This search looked among 13 crystals that contain silicon for one with an elastic constant C33 of 281.87 GPa, within 20.00 GPa, calculating one candidate after another with PET-MAD-S 1.6 in UPET 0.3.1.

The candidates, with their volume per atom from earlier calculations, were as follows.

\begin{tabular}{lr}
\hline
candidate & volume per atom (Å³) \\
\hline
TaSi4Ge4C (R3m) & 19.3 \\
NaSr2SiCl (P4mm) & 42.3 \\
MoSiGe (I4mm) & 14.1 \\
SiSn (P-3m1) & 27.0 \\
MgSi2GeN4 (I-4) & 11.2 \\
Si6SnC (R3m) & 18.7 \\
Si3Ge3N8 (R-3m) & 9.0 \\
W2Si3Ge (P4mm) & 13.8 \\
Cu2HgSiS4 (I-4) & 19.3 \\
Pd5SiSn (R3m) & 16.6 \\
WMoSiC (P3m1) & 12.5 \\
SiPbC2 (P6\_3mc) & 14.2 \\
TiSiN2 (R-3m) & 8.6 \\
\hline
\end{tabular}

The choice was guided by earlier results for crystals that contain silicon, in which a larger volume per atom mostly went with a lower elastic constant C33. The search began with Si3Ge3N8, which gave 645.83 GPa. Since the value exceeded the target, SiSn, with its larger volume per atom of 27.0 Å³, was taken next, giving 122.55 GPa. Since the value fell short of the target, TaSi4Ge4C, with its smaller volume per atom of 19.3 Å³, was taken next, giving 184.21 GPa. Too low, so the search moved to a smaller volume per atom, choosing MoSiGe at 14.1 Å³. It gave 407.04 GPa. By a straight line through the last two points, the target lay at a volume per atom of about 17.0 Å³. Among the remaining candidates Pd5SiSn was nearest (16.6 Å³) and gave 109.77 GPa. A straight line through the last two results put the target at a volume per atom of about 15.2 Å³. Of the candidates left, SiPbC2 came nearest, at 14.2 Å³, and gave 281.34 GPa. This was the crystal that was sought, and the search stopped after six runs.